Using PBE in SIESTA, we calculate the effective hole mass of 8 crystals that contain tungsten one at a time until we find one at 0.689 mₑ, within 0.003 mₑ. We did not relax the structures with the same method. They had been relaxed with PBE+D3(BJ) before these calculations. Earlier calculations already give the minimum direct gap for every candidate. These values are collected here.

```
candidate  structure  minimum direct gap (eV)
W3MoS8          Imm2                      1.6
WMoSe2S2          Pm                      1.5
WMoTe2Se2      P-6m2                      0.8
W3MoSe8         Pmm2                      1.2
W2Mo2SeS7         Cm                      1.4
W2MoSe2S4         Cm                      1.4
WMoSe2S2       P-6m2                      1.3
WMo3S8         P-6m2                      1.6
```

Within crystals that contain tungsten, earlier results link a larger minimum direct gap to a smaller effective hole mass in most cases. This relation shapes the choice of candidates.

Our first calculation was for W3MoS8. Its effective hole mass is 0.644 mₑ. Too low. We therefore moved to a smaller minimum direct gap and took W2Mo2SeS7, with 1.4 eV. It yields 0.686 mₑ. This crystal meets the target within the tolerance, so no further candidates were needed after two runs.